At which biaxial strain in the (111) plane does the volume per atom of AlNi (CsCl type) reach 11.87 Å³, within 0.03 Å³? We answer this with PET-MAD-S 1.6 calculations in UPET. Our choice is restricted to -1.5, -0.75, 0, +0.75 and +1.5 %, because these are the only settings at which a run can be done.

We begin with 0 %, which gives 11.73 Å³. The value so far is too low. Since stretching a crystal usually gives it more volume, the next run uses +0.75 %, which gives 11.88 Å³. With this, we are within the tolerance of the target, and no further runs are needed. By interpolation, the setting for exactly 11.87 Å³ is about +0.700 %.